Finding a crystal with a target volume per atom among crystals of space group Cmcm

Out of 12 crystals of space group Cmcm, which has a volume per atom of 15.94 Å³, within 0.60 Å³? I computed candidates one after another with LDA in SIESTA 5.4.2. The mean atomic mass is already known for each candidate:

| candidate | mean atomic mass (u) |
|---|---|
| In | 114.82 |
| BaSn | 128.02 |
| Sc3Fe2Si3 | 41.35 |
| ZrSn2 | 109.55 |
| Al3CoNiCu | 43.69 |
| Hf3AlN | 115.29 |
| NbB | 51.86 |
| ZrNi | 74.96 |
| MoSe3 | 83.22 |
| ZrGa2 | 76.89 |
| TaB | 95.88 |
| WB | 97.33 |

Earlier results for crystals of space group Cmcm show that a higher mean atomic mass mostly goes with a larger volume per atom, which guides the choice here.

Starting with WB: 10.11 Å³. As the value fell short of the target, Hf3AlN, whose mean atomic mass is higher at 115.29 u, was calculated next and gave 15.88 Å³. So this one matches 15.94 Å³, and the search ends here.